Which of 11 crystals that contain gallium has a band gap of 1.04 eV, within 0.10 eV? We calculated the band gap with LAK in VASP, one candidate at a time. We took the structures from earlier relaxations with PBEsol. The known mean atomic mass of every candidate is listed below.

| candidate | mean atomic mass (u) |
|---|---|
| AlGaIn2O6 (R3) | 42.2 |
| AlGaIn6N8 (P3m1) | 56.1 |
| GaB2AsN2 (P3m1) | 32.4 |
| AlGa2In2P5 (Cm) | 55.1 |
| Ga2O3 (Pbcn) | 37.5 |
| YSc2GaN4 (P1) | 38.1 |
| Ti6Ga16Ni7 (Fm-3m) | 62.5 |
| Ga2InBiSb2 (P3m1) | 117.8 |
| Ga3InSb2P2 (R3m) | 78.7 |
| AlGaAg2O4 (P2/m) | 47.1 |
| GaInN2 (P-4m2) | 53.1 |

Earlier results for crystals that contain gallium show that those with a higher mean atomic mass mostly have a smaller band gap. We used this to guide the choice.

AlGaIn2O6 was calculated first. It gives 3.12 eV.

The value is too high. The next candidate, Ga3InSb2P2, has a higher mean atomic mass of 78.7 u and gives 0.00 eV.

A linear estimate places the target near a mean atomic mass of 66.5 u. The closest remaining candidate is Ti6Ga16Ni7, with 62.5 u, which gives 0.00 eV.

The value is too low. The next candidate, AlGaAg2O4, has a lower mean atomic mass of 47.1 u and gives 1.76 eV.

A straight line through the last two results puts the target at a mean atomic mass of about 53.4 u. Of the remaining candidates, GaInN2 comes nearest (53.1 u). It gives 1.00 eV.

It is therefore the crystal we were looking for. The search took five runs.